### Search among crystals of 5 elements for a target bulk modulus

A search was made among 12 crystals of 5 elements for a bulk modulus of 61.22 GPa, within 6.00 GPa, with each candidate calculated in turn using MACE-MPA-0+D3(BJ) in MACE. Previously calculated values of the formation energy for the candidates were as follows.

```
candidate       structure  formation energy (eV/atom)
Y2Cu2SeSO2           Imma                       −2.09
Al3GaIn4Se4S4          Pm                       −0.63
Zn2Cd2TeSe2S         P3m1                       −0.55
Al4In4Te2Se3S3       P3m1                       −0.51
SiGe2PbN4O2            P1                       −0.66
MgZn3Si2Sn2O12         R3                       −2.17
Bi4Sb4TeSe5S6          Pm                       −0.38
Y4Cu4Se3SO4          I4mm                       −2.07
Hg2GeSnAs3P            P1                        0.06
BaSrZrTiO6          F-43m                       −3.40
HfZnCdGeO6             R3                       −2.21
BaSr2ZrTi2O9        P-3m1                       −3.38
```

Earlier work on crystals of 5 elements had shown a general tendency for a higher formation energy to accompany a lower bulk modulus, and the search followed this tendency.

Starting with Bi4Sb4TeSe5S6, the calculation gave 33.63 GPa. Being too low, the result led to the choice of SiGe2PbN4O2, a crystal with a lower formation energy of −0.66 eV/atom, which yielded 62.90 GPa. The crystal was therefore the one sought, and the search concluded.